For Si (P6_3/mmc), the biaxial strain in the (0001) plane was sought at which the volume per atom equalled 20.49 Å³ to within 0.06 Å³. All runs used LDA in the unnamed code. No runs could be made outside the settings 0, +1.2, +2.4 and +3.6 %.

At 0 %, the initial run yielded 19.69 Å³. The last result was too low. The next setting, +2.4 %, was chosen on the side indicated by the fact that stretching a crystal usually gives it more volume. It gave 20.48 Å³. That value lay within the tolerance, and the search was closed.